The task was to find the biaxial strain in the (001) plane that brought the density of PbZrO3 (P4mm) to 7.873 g/cm³, within 0.009 g/cm³. Calculations were done with PBEsol in Quantum ESPRESSO. Only the settings -0.75, 0, +0.75 and +1.5 % were accessible to the calculations.

The search began at 0 %, with a result of 7.997 g/cm³.

The value was too high. Since stretching a crystal usually lowers its density, the next run used +1.5 %, which gave 7.870 g/cm³.

That result lay close enough to the target of 7.873 g/cm³, so no further runs were made.

An interpolation between the runs placed exactly 7.873 g/cm³ at about +1.465 %.